Which of 12 crystals of four elements has a minimum direct gap of 1.120 eV, within 0.090 eV? This is answered by calculating the minimum direct gap of one candidate at a time, with LDA in CP2K 2026.2. The table below lists the formation energy of each candidate, taken from earlier calculations.

| candidate | formation energy (eV/atom) |
|---|---|
| ScGa2InN4 (P-42m) | -0.8896 |
| AlIn2SbP2 (I-4m2) | -0.2389 |
| AlB3As2N2 (Pmm2) | -0.1317 |
| AlInSbP (Pmm2) | -0.2247 |
| La2SeCl2F2 (R-3m) | -3.1886 |
| Y2GaInO6 (P-6m2) | -2.9394 |
| Mg4Te2SeS (P-42m) | -1.0257 |
| ZrTiPb2O6 (I4mm) | -2.6556 |
| Mg3Zn5Te6Se2 (R3m) | -0.6129 |
| Cd5PbSe3S3 (Cm) | -0.5277 |
| Cs2CdCl2F2 (P4/mmm) | -2.2431 |
| Zn3Cd3SeS5 (P3m1) | -0.7384 |

Within crystals of four elements, previous results show an opposite trend between the two properties: as the formation energy increases, the minimum direct gap mostly decreases. The next candidate is chosen with this in mind. The search starts with AlInSbP, whose minimum direct gap turns out to be 0.320 eV. That is below the target. The next candidate therefore has a lower formation energy: Mg4Te2SeS, at -1.0257 eV/atom, which gives 1.772 eV. Drawing a straight line through the last two points gives a formation energy of roughly -0.6660 eV/atom for the target, and the nearest remaining candidate, Mg3Zn5Te6Se2 (-0.6129 eV/atom), yields 0.781 eV. By a linear estimate from the last two results, the target corresponds to a formation energy near -0.7541 eV/atom. The closest remaining candidate is Zn3Cd3SeS5 (-0.7384 eV/atom), which yields 1.038 eV. This crystal fits the search, and no further candidates are needed.